We seek the biaxial strain in the (001) plane at which La3YO6 (Pm) has a band gap of 4.123 eV, to within 0.004 eV, and determine it with SCAN calculations in VASP. The structures used here are not relaxed with the present method but had been relaxed earlier with r2SCAN. Only a discrete set of settings can be examined here, namely -1.5, -1, -0.5 and 0 %.

The first run, at 0 %, gives 4.205 eV.

The first run used a setting at one end of the available range, and its value came out too high. Only the settings on one side of it therefore remain, and the next is -1 %, which gives 4.159 eV.

The last two runs, joined by a straight line, point to roughly -1.78 %. At -1.5 %, the nearest available setting, the result is 4.123 eV.

With this result inside the tolerance, the search is complete. It took three runs.